This search covers 11 films that contain arsenic. The target is a minimum direct gap of 0.7 eV, within 0.1 eV. LDA calculations in SIESTA are run for one candidate at a time. The mean nearest-neighbour distance of each candidate is known from earlier calculations. The values are listed below.

```
candidate             crystal structure                    film  mean nearest-neighbour distance (Å)
In2SbAs(110)                          –  9 Å, As at the surface                                2.703
Hg2AsI(11-20)                       R3m                   8.9 Å                                2.631
AlGaAsN(11-20)                     P3m1                   3.5 Å                                1.951
Ga3As2P(11-20)                     P3m1                   7.9 Å                                2.379
AlGaInAs3(100)                        –  8 Å, As at the surface                                2.472
Ga3AsP2(010)                       Imm2                  11.7 Å                                2.354
GaAs(110)                   zinc blende                   6.0 Å                                2.443
MgGeAs2(110)                      I-42d                   4.2 Å                                2.400
AlGa2As3(11-20)                       –  8 Å, As at the surface                                2.434
Al2Ga2In2As3P3(100)                   –   8 Å, P at the surface                                2.413
Al2Ga2In2Sb3As3(100)                  –  8 Å, Sb at the surface                                2.511
```

The choice of candidates follows a trend seen in earlier results for films that contain arsenic. In these, a larger mean nearest-neighbour distance usually comes with a smaller minimum direct gap.

Candidate one is MgGeAs2(110). Its calculated minimum direct gap is 1.1 eV.

Too high, so we move to a larger mean nearest-neighbour distance. The candidate is Hg2AsI(11-20), at 2.631 Å. The calculation yields 1.1 eV.

The target is lower than this result. A candidate with a larger mean nearest-neighbour distance is therefore chosen. In2SbAs(110), at 2.703 Å, gives 0.7 eV.

This matches the target of 0.7 eV within the tolerance. It is the crystal that was sought.